Task: find, among 8 crystals of space group I4/mmm, a crystal whose mean nearest-neighbour distance is 1.86 Å (tolerance 0.03 Å). Method: r2SCAN, program: VASP, one candidate per run. The table below gives the known mean atomic mass of each candidate.

| candidate | mean atomic mass (u) |
|---|---|
| NaGa2 | 54.1 |
| Zr2Pd | 96.3 |
| Na2PtH4 | 35.0 |
| LiCu2P2 | 39.2 |
| Al3Sn | 49.9 |
| ZnCu2 | 64.2 |
| Y2Ti2S2O5 | 38.0 |
| Ca2PbO4 | 50.2 |

Among crystals of space group I4/mmm, a higher mean atomic mass has mostly gone with a larger mean nearest-neighbour distance in earlier results. The search uses this as a guide.

1. For Ca2PbO4, the first candidate, the calculated mean nearest-neighbour distance is 2.12 Å.
2. Too high. Next is a crystal with a lower mean atomic mass, namely Y2Ti2S2O5 (38.0 u), which gives 2.15 Å.
3. Y2Ti2S2O5 breaks the rule of thumb: its result is further from the target. Other factors than the mean atomic mass matter here. The search continues. Since the value exceeds the target, we move to a lower mean atomic mass and take Na2PtH4, whose mean atomic mass is 35.0 u. The result is 1.88 Å.

The tolerance is met, and the search ends with this crystal.